We have 8 crystals with the antifluorite structure and want one with a minimum direct gap of 0.76 eV, allowing 0.09 eV. Calculations with HSE06@PBE in GPAW 26.7.0 are made for one candidate at a time. Before these calculations, the structures were relaxed with a different method, PBEsol.

Each candidate's mean atomic mass is already available. The table below collects these values.

```
candidate	mean atomic mass (u)
Na2Se	41.7
Li2Se	31.0
Ca2Si	36.1
Na2O	20.7
Na2Te	57.9
Na2S	26.0
Mg2Si	25.6
Sr2Si	67.8
```

Earlier results for crystals with the antifluorite structure show that those with a higher mean atomic mass mostly have a smaller minimum direct gap. We use this to guide the choice.

Our first candidate, Na2O, has a minimum direct gap of 3.50 eV. The result is above the target. We therefore try Na2Te, with a higher mean atomic mass of 57.9 u, and obtain 2.84 eV. Too high, then, and so the next candidate should have a higher mean atomic mass. We take Sr2Si (67.8 u) and find 0.80 eV. This crystal meets the requirement, which completes the search.